The question is at which share of Ge replaced by C the formation energy of Si3Ge2 (Cm) comes to 0.3811 eV/atom, within 0.0400 eV/atom. It was answered by calculations with PBE using CP2K 2026.2. Results can be obtained at 0, 25, 50, 75 and 100 %, and at no other settings.

The calculation at 50 %, the first of the series, gave 0.2416 eV/atom. As the value was too low and the direction of change was not yet known, a second run was made at 0 %. It gave 0.0219 eV/atom. According to a straight line through the two latest results, the target lies at about 82 %. At 75 %, the nearest possible setting, 0.2984 eV/atom was obtained. By a linear estimate, the target is reached at about 97 %. The run at the nearest setting, 100 %, yielded 0.5101 eV/atom. Between 75 % and 100 %, two neighbouring settings, the target of 0.3811 eV/atom is passed, but neither result lies within the tolerance. The nearer one belongs to 75 % and amounts to 0.2984 eV/atom. On a straight line between the two, the target would be reached at about 85 %.